Among 13 crystals that contain phosphorus, a crystal with a longitudinal speed of sound of 7.562 km/s (tolerance 0.200 km/s) is sought. Candidates are calculated one after the other with PET-MAD-S 1.6+D3(BJ) using UPET 0.3.1.

In the following table, the mean nearest-neighbour distance known from earlier calculations is shown for each candidate.

\begin{tabular}{lr}
\hline
candidate & mean nearest-neighbour distance (Å) \\
\hline
Al3In3As2P4 (Cm) & 2.427 \\
Al2InAsP2 (P3m1) & 2.395 \\
Ga2In2Sb2AsP (P1) & 2.500 \\
Al3GaPN3 (P6\_3mc) & 1.964 \\
GaIn2As2P (P-4m2) & 2.510 \\
Ga3As2P (P3m1) & 2.395 \\
Ga6As5P (P3m1) & 2.417 \\
Al4As3P (P-43m) & 2.408 \\
GaP (wurtzite) & 2.346 \\
Al2Ga2InP5 (Cm) & 2.368 \\
Al2BAsP2 (I-4m2) & 2.227 \\
B2PN (P-4m2) & 1.745 \\
AlGa3In2AsP5 (P1) & 2.393 \\
\hline
\end{tabular}

Among crystals that contain phosphorus, those with a larger mean nearest-neighbour distance have mostly been found to have a lower longitudinal speed of sound. The choice is guided accordingly.

The search is begun with Al3GaPN3, for which 8.816 km/s is obtained.

As the value lies above the target, Al2BAsP2 is selected, having a larger mean nearest-neighbour distance of 2.227 Å. It gives 7.530 km/s.

This is the crystal that was sought, and the search ends after two runs.